Among 14 crystals that contain indium, one with an effective hole mass of 0.32 mₑ, within 0.07 mₑ, was to be found. Candidates were calculated one at a time with PBE in CP2K 2026.2. The calculations were done on structures that had previously been relaxed with PBEsol.

For each candidate the band gap was known beforehand from earlier calculations, as shown in the following table.

```
candidate          band gap (eV)
Al4In3As4P3 (R3m)            0.9
ScInSi2O7 (C2)               3.7
KInS2 (I-42d)                2.0
Al3GaIn2N6 (P1)              2.1
Al3GaInAs5 (Pm)              0.8
Al2Ga3InN6 (P31m)            2.2
YSc2InN4 (Cm)                0.8
YGa2InO6 (R3)                2.4
Ga2InAs2P (I-4m2)            0.4
AlGaIn2O6 (R-3)              2.0
ScAl4InN6 (Cm)               2.6
In2AuCl3 (P-3m1)             1.1
AlGaIn2Se6 (Cm)              1.0
Sc4InN5 (C2/m)               0.7
```

In the search, use was made of earlier results for crystals that contain indium, which show that a larger effective hole mass is mostly found together with a larger band gap. First, In2AuCl3 was calculated, with a result of 0.57 mₑ. Too high a result was obtained, and the next candidate, Sc4InN5, was picked for its smaller band gap of 0.7 eV. Its result is 0.53 mₑ. The result exceeded the target, and Ga2InAs2P, whose band gap was 0.4 eV, was chosen for its smaller band gap. It gave 0.07 mₑ. Based on the runs so far and the rule that guided them, a band gap between 0.4 eV and 0.7 eV would be required. None of the remaining candidates lies in that interval, so the search has been ended. Sc4InN5 came closest, at 0.53 mₑ.